I searched 12 crystals of space group P-4m2 for a density of 7.4 g/cm³, allowing 0.3 g/cm³ either way, calculating one candidate at a time with PBE in VASP 6.6.1.

Each candidate is listed below with its mean atomic mass, known in advance.

| candidate | mean atomic mass (u) |
|---|---|
| B4Sb3As | 60 |
| Mn2Ni3Au3 | 110 |
| KNa3Te2 | 61 |
| RbCaScN2 | 40 |
| Hf2Ni2SiGe | 96 |
| Ca2Pb3Sb3 | 133 |
| Al4Cu11Ag | 57 |
| Rb3KSe2Br12 | 78 |
| Ba3Na2SrLi2H12 | 29 |
| Ga4Sb3As | 90 |
| HfTaO4 | 71 |
| Al4Sb3As | 69 |

Earlier results show that, among crystals of space group P-4m2, a higher mean atomic mass mostly goes with a higher density. This guided which candidate I tried next.

The first candidate was HfTaO4. Its density came out as 10.7 g/cm³. The result was above the target, so the next run was Ba3Na2SrLi2H12, with its lower mean atomic mass of 29 u. It gave 3.5 g/cm³. A linear estimate from the last two results points to a mean atomic mass of about 52 u. Among those left, Al4Cu11Ag with 57 u comes closest, and its result was 7.3 g/cm³. Since this result is within the tolerance, I stopped here. This is the crystal the search was for.